### Matching a set ionisation energy within a group of films with (110) faces

This search covers 12 films with (110) faces. The goal is an ionisation energy of 5.38 eV, within 0.20 eV. Candidates are calculated one at a time with r2SCAN in GPAW 26.7.0. The crystal structures were relaxed beforehand with PBEsol.

For each candidate, the band gap is already known from previous calculations. The table collects them.

```
candidate          crystal structure                     film  band gap (eV)
YScN2(110)                    P4/mmm                   11.7 Å           0.39
HfC(110)                 zinc blende                    7.1 Å           0.54
BiVO4(110)                  I4_1/amd                   10.3 Å           2.77
LiAgCl2(110)                       –   7 Å, Ag at the surface           2.46
Cs2Ga2Br3Cl3(110)               Fmm2                    7.5 Å           3.06
GaBi(110)                          –   9 Å, Bi at the surface           0.28
Ga5Sb2P3(110)                      –  10 Å, Sb at the surface           0.15
CdTe(110)                          –   9 Å, Te at the surface           1.90
GaAs(110)                zinc blende                    6.0 Å           0.46
LiAlH4(110)                    P-43m                   11.3 Å           4.34
AlN(110)                 zinc blende                    9.3 Å           3.19
CsI(110)                   CsCl type                   12.7 Å           4.21
```

Earlier results for films with (110) faces show a trend. Those with a larger band gap mostly have a higher ionisation energy. We use this to choose the next candidate.

We begin with GaBi(110), which gives 4.20 eV. The result is below the target. The next candidate should have a larger band gap. We take CdTe(110), whose band gap is 1.90 eV. It gives 5.52 eV. This crystal meets the tolerance. The search ends after two runs.